**A crystal with a given bulk modulus among crystals of space group R-3m that contain oxygen**

We look among 12 crystals of space group R-3m that contain oxygen for a bulk modulus of 97.03 GPa within 8.00 GPa, calculating one candidate after another with PBEsol in GPAW.

Earlier calculations give the formation energy of each candidate:

<table>
<tr><th>candidate</th><th>formation energy (eV/atom)</th></tr>
<tr><td>SrCaO2</td><td>-2.8830</td></tr>
<tr><td>MgZnO2</td><td>-2.0670</td></tr>
<tr><td>ZrHfO4</td><td>-3.5065</td></tr>
<tr><td>Ti2CO</td><td>-1.8673</td></tr>
<tr><td>InAgO2</td><td>-1.0768</td></tr>
<tr><td>Ni3Pb2O2</td><td>-0.4160</td></tr>
<tr><td>K2SrC2O6</td><td>-2.0659</td></tr>
<tr><td>AlCuO2</td><td>-2.0841</td></tr>
<tr><td>ZrTiO4</td><td>-3.1602</td></tr>
<tr><td>AgBiO2</td><td>-0.5964</td></tr>
<tr><td>BaMgC2O6</td><td>-2.2223</td></tr>
<tr><td>InCuO2</td><td>-1.1507</td></tr>
</table>

The choice is guided by earlier results for crystals of space group R-3m that contain oxygen: a higher formation energy mostly means a lower bulk modulus.

1. First: K2SrC2O6, giving 46.57 GPa.
2. Below the target, so a lower formation energy is needed: SrCaO2, at -2.8830 eV/atom, gives 102.68 GPa.

This crystal is therefore the answer, found after two runs.